### Screening crystals that contain indium for a target minimum direct gap

The task is to find, among 8 crystals that contain indium, one whose minimum direct gap is 0.490 eV, within 0.080 eV. I calculate candidates one by one with PBEsol+D3 in GPAW. I relaxed the crystal structures beforehand with PBE, a different method from the one behind these values.

For each candidate, the mean atomic mass is already known. The table gives it.

```
candidate	mean atomic mass (u)
AlIn2AsP2 (P3m1)	65.6
AlIn2P3 (I-4m2)	58.3
AlInO3 (R3)	38.0
Al2InN3 (P-3m1)	35.1
AlIn3As2P2 (Amm2)	72.9
AlIn2N3 (I-4m2)	49.8
Al2In2SbAs2P (Pmm2)	73.3
Zn2Al2GaInO8 (Pm)	35.5
```

Among crystals that contain indium, a higher mean atomic mass mostly goes with a smaller minimum direct gap, according to earlier results. That guides which candidate I try.

Zn2Al2GaInO8 goes first, at 1.682 eV.

That is too high, so I take a crystal with a higher mean atomic mass next: AlIn2P3, whose mean atomic mass is 58.3 u. It gives 1.060 eV.

Too high, so I move to a higher mean atomic mass. AlIn2AsP2 has 65.6 u and comes out at 0.755 eV.

From the last two results, a straight line gives about 71.9 u for the mean atomic mass. I take AlIn3As2P2 (72.9 u), the nearest candidate left, and get 0.321 eV.

After four runs, the search ends without a match. The results so far and the rule behind the search point to a crystal with a mean atomic mass between 65.6 u and 72.9 u, but none of the untried candidates lies in that range. The closest value comes from AlIn3As2P2, at 0.321 eV.